The question is this. Which of 10 crystals of space group I-4 has an effective electron mass of 0.089 mₑ, within 0.010 mₑ? The effective electron mass is calculated for one candidate at a time, with PBEsol in VASP 6.6.1.

The table below gives the band gap of each candidate, taken from earlier calculations.

| candidate | band gap (eV) |
|---|---|
| Hf2TaAlO8 | 3.45 |
| GaCu2BS4 | 1.83 |
| HfSiSn2O8 | 2.32 |
| Li2AlInSe4 | 2.16 |
| MgCdSn2P4 | 0.87 |
| GaAg2BS4 | 1.57 |
| LiSnBO4 | 2.79 |
| HfSi4GeN8 | 2.49 |
| Zn2AlPN4 | 2.97 |
| LaScAlBiO6 | 2.33 |

For crystals of space group I-4, earlier results indicate that the band gap and the effective electron mass tend to rise together. This informs which candidate to try.

The starting candidate is Zn2AlPN4. The value obtained is 0.347 mₑ. The value is too high. A smaller band gap is called for, so LaScAlBiO6 comes next (2.33 eV). The result is 0.371 mₑ. Contrary to the guide, LaScAlBiO6 took us further from the target. Evidently the band gap does not decide everything. We go on. A candidate with a smaller band gap was needed because the result was too high. GaAg2BS4, with 1.57 eV, gave 0.194 mₑ. A straight line through the last two results puts the target at a band gap of about 1.12 eV. Of the remaining candidates, MgCdSn2P4 comes nearest, at 0.87 eV. It gives 0.086 mₑ. The result matches the target of 0.089 mₑ. This crystal is the one sought.